This part of the data set asks which of 12 crystals of space group C2 has a mean nearest-neighbour distance of 2.713 Å, within 0.040 Å. The mean nearest-neighbour distance is calculated for one candidate at a time with PBE in CP2K. Each candidate's mean atomic mass was available from the start and is listed below.

```
candidate,mean atomic mass (u)
Al8Cu3Ir,50
ZrSiGe2O8,33
YAlSi2O7,26
YInSi2O7,34
ScGaSi2O7,26
Cu3Pd7,94
GaInAu4,162
HfWSi2Ge2,94
Ti4Al3Si4Ge,38
ZrTiSi3Ge,49
LaScSi2O7,32
SiGeS2O2,33
```

Among crystals of space group C2, earlier results suggest that a higher mean atomic mass mostly goes with a larger mean nearest-neighbour distance. The search uses this to choose the next candidate.

1. For the first candidate, YInSi2O7, the calculation gives 1.748 Å.
2. To bring the result up, the search picks a crystal with a higher mean atomic mass: Cu3Pd7 (94 u). It gives 2.685 Å.

This is the crystal that was looked for, found after two runs.